### Adjusting strain along [100] under uniaxial stress to reach a target volume per atom in Al2GaB3N6 (Cm)

Target for this search: a volume per atom of 8.213 Å³ for Al2GaB3N6 (Cm), within 0.010 Å³, set by choosing the strain along [100] under uniaxial stress. The runs are done with PBEsol in VASP. Runs are possible only at the following settings: -3, -1.5, 0, +1.5 and +3 %.

The search begins at −3 %, which gives 8.077 Å³. Our value at this stage is too low, and stretching a crystal usually gives it more volume. The next setting is therefore −1.5 %, with a result of 8.149 Å³.

From the last two runs, a straight line puts the target at about −0.2 %. Closest to that is 0 %, with a result of 8.219 Å³. Here the result falls within the tolerance around the target 8.213 Å³, and the search ends.

The table below lists every run described above, in the order in which it was made.

```
strain (%)	volume per atom (Å³)
-3	8.077
-1.5	8.149
0	8.219
```